Using PET-OMat-S in UPET, I searched for the biaxial strain in the (110) plane at which Co3Cu (I4/mmm) has a density of 9.083 g/cm³, within 0.020 g/cm³. Only the settings -1.6, -0.8, 0, +0.8 and +1.6 % are open to calculation here.

I started at 0 %, which gives 8.990 g/cm³. The current value is too low. From physics, stretching a crystal usually lowers its density. The next setting is therefore -0.8 %, and there the value is 9.076 g/cm³. The result meets the target of 9.083 g/cm³ within the tolerance, so the search ends after two runs.